Setting the minimum optical phonon frequency of Cd2SeS (P-6m2) by biaxial strain in the (0001) plane

The goal is the biaxial strain in the (0001) plane at which Cd2SeS (P-6m2) has a minimum optical phonon frequency of 44.74 cm⁻¹, to within 0.70 cm⁻¹. Each run uses SevenNet-0 in SevenNet 0.13.0. Calculations can be done for -1.2, 0, +1.2 and +2.4 % and for no other setting.

The first run, at 0 %, gives 49.37 cm⁻¹. The value is too high, and one point gives no direction. A second run at +2.4 % gives 39.85 cm⁻¹. A straight line through the last two runs reaches the target near +1.2 %. The nearest available setting is +1.2 %, which gives 45.07 cm⁻¹. Close enough to the target of 44.74 cm⁻¹. The search ends after three runs.